Dependence of the density of Si5GeSn2 (R3m) on the biaxial strain in the (100) plane and choice of a working point

For Si5GeSn2 (R3m), the biaxial strain in the (100) plane is to be found at which the density comes to 3.829 g/cm³ ± 0.008 g/cm³. Each setting is calculated with PBEsol in the unnamed code. We can perform runs at -1, 0, +1 and +2 %, but at no other settings.

At 0 %, the starting point, the calculation gives 3.945 g/cm³. Because stretching a crystal usually lowers its density, a result that is too high tells us which side to search next. The protocol takes +1 % and obtains 3.891 g/cm³. A linear estimate from the last two points puts the target near +2.1 %, so the run is made at +2 %, the closest setting available, and gives 3.834 g/cm³. With 3.834 g/cm³, the run at +2 % meets the target. The answer is therefore +2 %, found after three runs.

All runs of this procedure are summarised in the following table, in chronological order.

```
strain (%)  density (g/cm³)
0                     3.945
1                     3.891
2                     3.834
```